The question is at which biaxial strain in the (001) plane the mean nearest-neighbour distance of Mg3ZnO4 (Cmmm) reaches 2.088 Å, within 0.003 Å. I answered it with MACE-MPA-0 calculations in MACE 0.3.16. The settings available are -3, -2, -1 and 0 %. No other values can be run.

I started at 0 %, which gives 2.123 Å. At this point the result is too high. The physics helps here: stretching a crystal usually moves its atoms apart. So -1 % is the sensible next step, and it returns 2.108 Å. Fitting a straight line to the last two runs suggests -2.3 %. The closest setting on offer is -2 %, and the result is 2.089 Å. That is within the tolerance, so the search stops here.

For reference, here are all the runs described above, in the order they were made:

\begin{tabular}{lr}
\hline
strain (\%) & mean nearest-neighbour distance (Å) \\
\hline
0 & 2.123 \\
-1 & 2.108 \\
-2 & 2.089 \\
\hline
\end{tabular}